# The maximum zone-centre phonon frequency without LO shift of Si3Ge2SnN8 (Pm) as a function of pressure

Calculations with PBEsol in the unnamed plane-wave code serve to find the pressure that brings the maximum zone-centre phonon frequency without LO shift of Si3Ge2SnN8 (Pm) to 1006.84 cm⁻¹, to within 3.00 cm⁻¹. Calculations are available only at 0, 5, 10 and 15 GPa, so the answer must be chosen from these settings.

The search begins at 15 GPa with a value of 1040.75 cm⁻¹.

The opening run, at the outermost setting, returned a value that is too high. The remaining candidates all lie on one side of it, so 5 GPa follows, with a result of 1006.23 cm⁻¹.

The target of 1006.84 cm⁻¹ is thereby reached within the tolerance, after two runs in total.